Which of 10 crystals that contain titanium has a band gap of 0.978 eV, within 0.100 eV? The band gap is calculated for one candidate at a time with PBEsol in SIESTA 5.4.2.

The mean nearest-neighbour distance of each candidate, known from earlier calculations, is listed below.

| candidate | structure | mean nearest-neighbour distance (Å) |
|---|---|---|
| TiPd2Sn | Heusler | 2.7687 |
| Ti2Si3C5 | R3m | 1.9308 |
| TiTaNbAl5 | P4/mmm | 2.7835 |
| Zr3TiO8 | I-42m | 1.9843 |
| HfTi7S8 | P-6m2 | 2.4609 |
| SrTiCu2Se4 | Ama2 | 2.5109 |
| ZrTiO4 | Pc | 1.9120 |
| Ti2AlCu | P3m1 | 2.6598 |
| HfTiO4 | F-43m | 1.8292 |
| TiNbN2 | P-3m1 | 2.1576 |

Candidates are selected according to a trend among crystals that contain titanium: earlier results show that a larger mean nearest-neighbour distance mostly goes with a smaller band gap.

1. For TiNbN2, the first candidate, the band gap comes out as 0.000 eV.
2. Too low, so the search turns to a smaller mean nearest-neighbour distance, choosing Ti2Si3C5 (1.9308 Å), which gives 0.976 eV.

This meets the target of 0.978 eV within the tolerance, so the crystal is the one looked for.